Among 10 crystals that contain niobium, one with a volume per atom of 23.080 Å³ within 0.400 Å³ is sought. Each candidate is calculated separately using PBE in VASP. The mean atomic mass of each candidate is already known and is listed below.

| candidate | mean atomic mass (u) |
|---|---|
| Nb3VSiC3 (P3m1) | 49.22 |
| NbPbO3 (cubic perovskite) | 69.62 |
| NbSe4 (P4/mcc) | 81.76 |
| HfNbAlC (P-3m1) | 77.60 |
| NbTlGeC (R3m) | 95.48 |
| ZrHfNb2N4 (Pmmm) | 63.94 |
| NbCrWSi6 (I4mm) | 55.25 |
| ScNbTe2 (P-3m1) | 98.27 |
| TiNb (CsCl type) | 70.39 |
| Ba2NbRuO6 (P4/mmm) | 56.46 |

For crystals that contain niobium, earlier results indicate that the volume per atom is mostly larger when the mean atomic mass is higher. This rule guided the next choice.

The first calculation is for NbPbO3 and gives 13.598 Å³.

Because the result is too low, ScNbTe2 is calculated next, as its mean atomic mass of 98.27 u is higher. It gives 23.033 Å³.

This is the crystal being searched for, and the search ends after two runs.